## Crystals of four elements: screening by minimum direct gap

Among 15 crystals of four elements, the one with a minimum direct gap of 1.850 eV, within 0.090 eV, is sought. Candidates are calculated one after another with vdW-DF-C09, using SIESTA. The table below lists the mean nearest-neighbour distance of each candidate as obtained in earlier calculations.

\begin{tabular}{lrr}
\hline
candidate & structure & mean nearest-neighbour distance (Å) \\
\hline
GeSnBi4Se8 & C2/m & 2.8775 \\
WMoTe2S2 & Cm & 2.5294 \\
Al2GaB3N6 & Cm & 1.6216 \\
CsKMgSe2 & P-4m2 & 2.9841 \\
Mg2HfTiO6 & P4/mmm & 2.0756 \\
TiSiN2O & Cc & 1.7221 \\
ZnGe2SnO7 & C2 & 1.8306 \\
Hf3PtSe5S3 & P3m1 & 2.5726 \\
ScGe2SbTe5 & P3m1 & 2.9348 \\
SrGaGeH & P3m1 & 2.1296 \\
GaB3PN3 & Cm & 1.5667 \\
YScIn2N4 & P2/m & 2.3111 \\
YBi2SbS6 & Cm & 2.7045 \\
Li2TaSbO6 & R-3 & 1.9657 \\
Ge2As2Te4S & R3m & 2.7998 \\
\hline
\end{tabular}

Among crystals of four elements, earlier calculations indicate that those with a larger mean nearest-neighbour distance generally have a smaller minimum direct gap, and the selection was made on this basis.

The first calculation, for GeSnBi4Se8, yields a minimum direct gap of 0.191 eV. Since the result is too low, ZnGe2SnO7 is chosen next for its smaller mean nearest-neighbour distance of 1.8306 Å. Its calculated value is 1.857 eV. Its value lies within the tolerance, and it is thus the crystal sought.